We calculate the minimum direct gap of TiO2 (I4_1/amd) with PBEsol in Quantum ESPRESSO at several values of the strain along [001] under uniaxial stress, and stop when it reaches 2.465 eV within 0.004 eV. We restrict the search to -2.4, -1.2, 0, +1.2 and +2.4 %, since the setup allows runs at these settings only.

Our first run uses 0 % and returns 2.440 eV. This is too low, and one run does not show which way to go, so we make a second run at +1.2 %. It gives 2.464 eV. The result matches 2.465 eV within the tolerance, and the search stops after two runs.